A crystal with the wanted formation energy among crystals that contain cadmium

To find which of 11 crystals that contain cadmium reaches a formation energy of −1.15 eV/atom (within 0.03 eV/atom), I calculated candidates one after the other using PBE in GPAW. For each candidate, the mean nearest-neighbour distance is known from previous calculations:

| candidate | mean nearest-neighbour distance (Å) |
|---|---|
| Y2CdP2Br2 (R3m) | 2.6814 |
| NbCd3 (Cu3Au type) | 3.0390 |
| Cd2SeS (R-3m) | 2.7868 |
| Mg2CdSe3 (P-3m1) | 2.7786 |
| CdS (NiAs type) | 2.7588 |
| CdSe (wurtzite) | 2.6780 |
| Mg6ZnCd3O10 (Pm) | 2.1641 |
| MgCdHg2Se4 (Pmm2) | 2.6483 |
| BaCd3Se4 (Pm-3m) | 3.0276 |
| Cd4TeSe3 (P3m1) | 2.6986 |
| ZnCd2Te3 (I-4m2) | 2.7719 |

Earlier results for crystals that contain cadmium show that those with a larger mean nearest-neighbour distance mostly have a higher formation energy as well, so I used that to guide the choice. I started with ZnCd2Te3, which gave −0.45 eV/atom. To bring the value down, I chose Mg6ZnCd3O10, with a smaller mean nearest-neighbour distance of 2.1641 Å, and it gave −1.99 eV/atom. Too low, so I picked MgCdHg2Se4, whose mean nearest-neighbour distance of 2.6483 Å is larger. Its result was −0.59 eV/atom. The search has come to an end without a match. Going by the results so far and the rule that guided the search, the crystal we want should have a mean nearest-neighbour distance between 2.1641 Å and 2.6483 Å, but none of the untried candidates falls in that range. The closest I got was MgCdHg2Se4, at −0.59 eV/atom.